Calculations at the PBEsol level in SIESTA are used here to find, one by one, which of 9 crystals of space group R-3m that contain phosphorus has an elastic constant C12 of 43 GPa, within 1 GPa. Earlier calculations already provide volume per atom for all candidates, summarised in this table.

```
candidate  volume per atom (Å³)
BP                        11.83
GaP                       20.62
Ca2PBr                    26.25
Ba2PI                     38.87
Ca2PCl                    24.68
Ba2PBr                    35.98
K4SnP2                    35.50
AlP                       21.23
InP                       25.96
```

For crystals of space group R-3m that contain phosphorus, earlier results indicate that elastic constant C12 mostly falls where volume per atom is larger. The search uses this to pick candidates. Starting with InP, the calculation gives 38 GPa. Too low. Next is Ca2PCl, whose volume per atom of 24.68 Å³ is smaller, with a result of 24 GPa. Contrary to the rule of thumb, the value for Ca2PCl lies further off, so volume per atom does not settle everything. The search goes on from here. Since the result is too low, GaP is chosen next for its smaller volume per atom of 20.62 Å³, and it gives 43 GPa. The search is complete after three runs, since this crystal meets the target.